## Finding a target shear modulus among crystals with the cubic perovskite structure

The question was which of 12 crystals with the cubic perovskite structure had a shear modulus of 44.42 GPa, within 4.00 GPa. It was answered by LDA calculations in SIESTA 5.4.2, one candidate after another.

Before the search, the formation energy of each candidate was already known from earlier calculations:

| candidate | formation energy (eV/atom) |
|---|---|
| RbAgF3 | -2.15 |
| TiBiO3 | -2.42 |
| ZnTlF3 | -2.38 |
| KMgF3 | -3.78 |
| SrZrO3 | -3.83 |
| NbPbO3 | -2.43 |
| MgAgF3 | -2.85 |
| SrGeO3 | -2.66 |
| PbTiO3 | -2.76 |
| RbMgF3 | -3.77 |
| KTaO3 | -3.17 |
| BaSiO3 | -3.07 |

Among crystals with the cubic perovskite structure, a higher formation energy mostly went with a lower shear modulus in earlier results, and the search made use of this. First, RbMgF3 was calculated, giving 55.30 GPa. Since the value was too high, KTaO3 was calculated next, as its formation energy of -3.17 eV/atom was higher. The result was 139.57 GPa. For KTaO3, the value moved the wrong way despite the rule of thumb, which showed that the formation energy was not the only factor. The search was continued. To bring the value down, a higher formation energy was needed. RbAgF3, with a formation energy of -2.15 eV/atom, came next and gave 24.77 GPa. From the last two results, a straight line pointed to a formation energy of about -2.32 eV/atom. The remaining crystal closest to this was ZnTlF3, with -2.38 eV/atom. Its result was 37.48 GPa. A linear estimate from the last two results placed the target near a formation energy of -2.51 eV/atom. The closest remaining candidate was NbPbO3, at -2.43 eV/atom, which gave 44.39 GPa. This was the crystal that had been looked for, and the search ended after five runs.